# Which of the crystals of space group C2/m has the wanted maximum zone-centre phonon frequency without LO shift?

Using PBEsol in the unnamed code, I calculate the maximum zone-centre phonon frequency without LO shift of one candidate at a time until one of 11 crystals of space group C2/m reaches 882.30 cm⁻¹, within 30.00 cm⁻¹. The table shows the volume per atom of the candidates, taken from earlier calculations.

```
candidate   volume per atom (Å³)
Cs2InCuO2                   30.3
Al5Cu                       15.2
Sn5PbSe6                    26.6
Ti5Te2Se2                   18.9
ZrIn2F6                     19.1
LaMg2TaO6                   13.4
Sc4In3N7                    11.8
Al2Ga2SiO8                  10.2
BaSe3                       28.1
Sr4TaRhO8                   13.9
Ca5SeS4                     22.9
```

Earlier results for crystals of space group C2/m show that those with a larger volume per atom mostly have a lower maximum zone-centre phonon frequency without LO shift. I use this to guide my choice.

For Sn5PbSe6, the first crystal I calculate, the result is 143.24 cm⁻¹. Too low, so the next candidate should have a smaller volume per atom. I pick Al2Ga2SiO8, with 10.2 Å³, which gives 899.79 cm⁻¹. With this crystal I have found the one with 882.30 cm⁻¹, after two runs in all.